For SnS (Pnma), the biaxial strain in the (001) plane is varied until the strain normal to the plane comes to 3.1 %, within 0.5 %. The calculations use HISS in the unnamed code. The available settings are -3, -1.5, +1.5 and +3 %, and runs at any other setting are not possible.

Run 1, at -1.5 %: 2.1 %. The search moves to -3 %, because the value is too low and a crystal that is stretched in a plane usually gets thinner across it. At -3 % the result is 4.4 %. No setting meets the tolerance. -3 % and -1.5 % are neighbours and bracket the target of 3.1 %, but neither result is close enough. The closest is -1.5 %, with 2.1 %. Linear interpolation between the two reaches 3.1 % at about -2.2 %.